### A crystal with the wanted band gap among crystals of space group Cc

Goal: find which of 9 crystals of space group Cc has a band gap of 1.8 eV, within 0.1 eV. We calculate the band gap one candidate at a time with LDA in Quantum ESPRESSO. For guidance we list the known mean atomic mass of each candidate:

| candidate | mean atomic mass (u) |
|---|---|
| Ga2Se3 | 75.27 |
| Ga2O3 | 37.49 |
| Ga2S3 | 47.13 |
| MgZn2S3 | 41.87 |
| Li2TeO3 | 31.58 |
| SiS2 | 30.74 |
| Li2SiGeO5 | 21.62 |
| ZrWO5 | 50.72 |
| SiSe2 | 62.01 |

Within crystals of space group Cc, earlier results show that a higher mean atomic mass mostly means a smaller band gap. The search relies on this rule for these crystals only.

We start with Ga2O3 and get 2.6 eV. We need a lower value and turn to ZrWO5, with a higher mean atomic mass of 50.72 u. It returns 2.2 eV. From the last two results, a straight line places the target at a mean atomic mass of about 63.95 u. SiSe2, with 62.01 u, lies closest and yields 1.8 eV. The result meets the target of 1.8 eV, so this crystal is the answer.